For GeSn (Imm2), the volume per atom should reach 29.214 Å³, within 0.030 Å³. The strain along [010] under uniaxial stress needed is found with r2SCAN in VASP. The choice is limited to 0, +1.2, +2.4 and +3.6 %, since runs are possible only there.

The first run, at 0 %, gives 28.835 Å³. The value so far is too low. Since stretching a crystal usually gives it more volume, the next setting is +1.2 %, which gives 29.019 Å³. Through the last two results, a straight line meets the target at about +2.5 %, so the next run is at +2.4 %. It gives 29.199 Å³. This meets the target of 29.214 Å³ within the tolerance after three runs.

For reference, the runs are listed below in the order they were made.

```
strain (%)  volume per atom (Å³)
0                         28.835
1.2                       29.019
2.4                       29.199
```